To pin down the strain along [0001] under uniaxial stress at which GaN (wurtzite) had a transverse strain of 0.24 %, within 0.04 %, a series of LDA runs was made in CP2K. Only a fixed set of settings was available for the simulations: -1.6, -0.8, +0.8 and +1.6 %.

The first run, at -0.8 %, gave 0.16 %.

The value so far was too low. Since a crystal that is stretched in one direction usually shrinks across it, the next run used -1.6 %, which gave 0.34 %. Neither of the two neighbouring settings, -1.6 % and -0.8 %, gave a result within the tolerance, even though 0.24 % lay between their values. The best of them was -0.8 %, with 0.16 %. A straight line between the two results met the target at roughly -1.16 %.